Target: a density of 7.347 g/cm³ ± 0.020 g/cm³ for Al3Cu4Ag3 (P3m1). Setting varied: biaxial strain in the (0001) plane. Method: PBEsol in VASP 6.6.1. Runs are available only at 0, +1.5, +3 and +4.5 %.

At 0 %, the starting point, the result is 7.698 g/cm³. The last result is too high. Given that stretching a crystal usually lowers its density, the search continues with +1.5 %. The result there is 7.573 g/cm³. A straight line through the last two runs reaches the target at about +4.2 %. The nearest available setting, +4.5 %, gives 7.337 g/cm³. The result matches the target of 7.347 g/cm³ within the tolerance, so the search stops after three runs.